Which biaxial strain in the (0001) plane gives CoNi3 (R-3m) a density of states near the Fermi level of 1.22 states/eV per atom, to a tolerance of 0.01 states/eV per atom? Runs with PBEsol in FLEUR MaX-R8.1 settle the question. Calculations are available at the following settings only: -1.5, 0, +1.5 and +3 %.

A first run at −1.5 % gives 1.17 states/eV per atom. The search began at the end of the range. That first value was too low. So the remaining settings all lie on one side. Next comes 0 %, which gives 1.22 states/eV per atom. The result meets the target within the tolerance, and the search stops here, after two runs.